**Search over pressure for a target lattice parameter a in NaScHf2O6 (Pmm2)**

This search looks for the pressure at which NaScHf2O6 (Pmm2) has a lattice parameter a of 3.9822 Å, within 0.0020 Å. Each run uses PBEsol in GPAW 26.7.0. Runs are available only at 0, 1.5, 3 and 4.5 GPa.

The first run, at 0 GPa, gives 3.9969 Å.
So far the result is too high. Because pressure usually shortens the lattice parameters, the search moved to 1.5 GPa. That run gave 3.9819 Å.
No further runs are needed. The tolerance is met.